Which of 10 crystals that contain tellurium has a maximum zone-centre phonon frequency without LO shift of 77.77 cm⁻¹, within 8.00 cm⁻¹? Candidates are calculated one by one with PBEsol in Quantum ESPRESSO 7.5.

Earlier calculations supply volume per atom for all candidates, listed below.

| candidate | structure | volume per atom (Å³) |
|---|---|---|
| Cs2HgTe | Heusler | 42.322 |
| HgPbTe2 | P6_3mc | 39.809 |
| Mg2Cd3TeS4 | I-4m2 | 25.511 |
| MgCdTeSe | P3m1 | 30.506 |
| Rb2Te | antifluorite | 49.939 |
| ZnHg3TeSe2S | Amm2 | 27.668 |
| GaHgSbTe | R3m | 31.363 |
| MgCdTe2 | P3m1 | 33.878 |
| Zn2CdTe3 | P3m1 | 29.981 |
| ZnCdTe2 | R3m | 31.070 |

The choice follows a trend seen before in crystals that contain tellurium. A larger volume per atom there mostly means a lower maximum zone-centre phonon frequency without LO shift.

Starting with ZnHg3TeSe2S, the maximum zone-centre phonon frequency without LO shift comes out as 229.94 cm⁻¹.

The result is above target, so HgPbTe2, with a larger volume per atom of 39.809 Å³, is next. It gives 138.75 cm⁻¹.

The last two points, joined by a straight line, reach the target at volume per atom ≈ 47.928 Å³. Next Rb2Te (49.939 Å³): 82.80 cm⁻¹.

The result is close enough to 77.77 cm⁻¹, so this crystal is the one. Search finished.